The question is at which strain along [11-20] under uniaxial stress the minimum direct gap of SiC (R3m) reaches 2.80 eV, within 0.01 eV. I approached it with PBE calculations in the unnamed plane-wave code. Please keep in mind that only -3, -2, -1 and 0 % can be computed. Intermediate settings are not accessible.

At 0 %, the calculation gives 2.95 eV. Since the starting point was an extreme setting and the result was too high, the search can only move in one direction. The next candidate is −1 %, and it yields 2.92 eV. Still short of the target, though moving the right way. A run further along, at −2 %, gave 2.86 eV. Drawing a straight line through the two most recent points puts the target near −3.0 %, so the next run is at −3 %, the closest setting available, and it yields 2.80 eV. This agrees with 2.80 eV within the tolerance, so no further runs are needed.